Calculations with PBEsol, carried out in VASP for one candidate after another, are used to find which of 8 crystals that contain cobalt has a density of 9.365 g/cm³ within 0.200 g/cm³. For every candidate the mean atomic mass is known in advance. The values are given below.

| candidate | structure | mean atomic mass (u) |
|---|---|---|
| CoNiPtRu | Pmmm | 103.4 |
| Co2Ni5Pt | Cmmm | 75.8 |
| CoCu3 | Pmm2 | 62.4 |
| Zr6AlCoSb | P-62m | 83.9 |
| CoSi | C2/m | 43.5 |
| Hf3ZnGa3Co2 | P-6 | 103.1 |
| CoNiSi4 | P4/mmm | 38.3 |
| Co4Si3Ge | Pmc2_1 | 49.1 |

Within crystals that contain cobalt, earlier results show the density mostly rising as the mean atomic mass does, so that a higher mean atomic mass points to a higher density. This guides the selection. For Co2Ni5Pt, the first candidate, the calculation gives 11.383 g/cm³. With the last value too high, CoCu3 is taken next, as its mean atomic mass (62.4 u) is lower. The calculation yields 9.323 g/cm³. That matches the target of 9.365 g/cm³ within the tolerance, so this is the crystal that was looked for.